We calculate the minimum direct gap of LiTi2AlO6 (Pmm2) with LDA in VASP at several values of the pressure, and stop when it reaches 1.60 eV within 0.06 eV. A relaxation with PBE provides the crystal structures for these calculations. We restrict the search to 0, 3, 6 and 9 GPa, since the setup allows runs at these settings only.

Our first run uses 3 GPa and returns 2.76 eV.

Since the value is too high and one point gives no direction, we make a second run at 9 GPa. It yields 1.41 eV.

Since the target falls between the values at 3 GPa and 9 GPa, the next run is at 6 GPa. It yields 1.57 eV.

The value is close enough to 1.60 eV, so no further runs follow.